Which pressure gives Al (fcc) a Fermi velocity of 14.78 ×10⁵ m/s, to within 0.01 ×10⁵ m/s? We find out by calculating with PBEsol in Quantum ESPRESSO. We can only run calculations at 0, 2.5, 5 and 10 GPa, so those are the settings we have to work with.

The first run, at 0 GPa, gives 14.96 ×10⁵ m/s. Starting at an end of the range, we get a value that is too high. That leaves one direction to search in. 5 GPa comes next and gives 14.80 ×10⁵ m/s. That step goes the right way but not far enough, so we push on to 10 GPa, which gives 14.78 ×10⁵ m/s. We now hit 14.78 ×10⁵ m/s within the tolerance, which finishes the search after three runs.